At which strain along [100] under uniaxial stress does the Fermi velocity of TaCoIrRu (Pmmm) reach 3.74 ×10⁵ m/s, within 0.01 ×10⁵ m/s? Calculations with WC in Elk answer this. The structures used here come from an earlier relaxation with r2SCAN. Runs can only be done at -1.6, -0.8, 0, +0.8 and +1.6 %. Nothing in between is available.

At 0 %, the first calculation yields 3.78 ×10⁵ m/s.

Too high so far, and one run alone gives no direction. At +0.8 %, the second run yields 3.84 ×10⁵ m/s.

A straight line through the last two runs reaches the target at about -0.53 %. The nearest available setting is -0.8 %, which gives 3.74 ×10⁵ m/s.

That is close enough to the target of 3.74 ×10⁵ m/s, so the search stops here after three runs.